Selecting a crystal with a target effective hole mass from crystals of three elements

From 12 crystals of three elements, a crystal with an effective hole mass of 1.7 mₑ, within 0.1 mₑ, was sought. Each candidate was calculated individually with GLLB-SC in GPAW 26.7.0. These calculations were performed on structures previously relaxed with PBEsol.

For each candidate, the band gap was already available from earlier calculations and is listed here.

```
candidate,structure,band gap (eV)
Al2CdTe4,I-4,2.86
Al2GaAs3,P3m1,1.87
Pb3Te2S,I4/mmm,0.71
Si5SnC6,Cm,1.88
YAl7N8,Cmmm,5.58
K3BrO,Pm-3m,4.39
Be4Te3Se,P-43m,3.07
Al2GaAs3,Imm2,2.43
Al2GaN3,Cm,5.24
SrCaO2,P-6m2,6.54
Al3InP4,Pm,2.63
Mg5ZnO6,C2/m,6.35
```

Among crystals of three elements, earlier results showed that the effective hole mass was mostly larger where the band gap was larger, and candidates were chosen accordingly.

A first calculation for Al2GaAs3 (Imm2) yielded an effective hole mass of 0.2 mₑ.

Since the value fell short of the target, the next candidate had a larger band gap. This was Mg5ZnO6 (6.35 eV), which gave 1.8 mₑ.

This crystal met the requirement, and the search ended after two runs.